From 12 crystals of space group R32 that contain aluminium, a crystal is to be identified whose lattice parameter a is 5.032 Å, within 0.090 Å. The lattice parameter a is obtained one candidate at a time from PBEsol calculations in the unnamed plane-wave code. The following table gives the mean atomic mass of all candidates, as known beforehand.

| candidate | mean atomic mass (u) |
|---|---|
| AlGaO3 | 28.9 |
| BaHfAl2O6 | 46.6 |
| BaZrAl2O6 | 37.9 |
| AlInS3 | 47.6 |
| Ti3Al2W3 | 93.6 |
| LaYAl2O6 | 37.8 |
| MgAl2SnO6 | 29.3 |
| LaAl2AsO6 | 36.4 |
| TiAl5 | 30.5 |
| BaTiAl2O6 | 33.5 |
| Ti3Ta3Al2 | 92.6 |
| NdAl2BO6 | 30.5 |

Earlier results for crystals of space group R32 that contain aluminium show that those with a higher mean atomic mass mostly have a larger lattice parameter a. This guides the choice of candidates.

1. For BaZrAl2O6, the first candidate, the calculation gives 5.334 Å.
2. Since the value is too high, a candidate with a lower mean atomic mass is chosen, namely AlGaO3 (28.9 u). The calculation gives 4.891 Å.
3. The value is too low. Taking BaTiAl2O6 next, whose mean atomic mass is 33.5 u and thus higher, gives 5.273 Å.
4. The result lies above the target. The next choice is therefore MgAl2SnO6, whose mean atomic mass of 29.3 u is lower. Its result is 5.102 Å.

The search is thus complete: this crystal meets the requirement within the tolerance.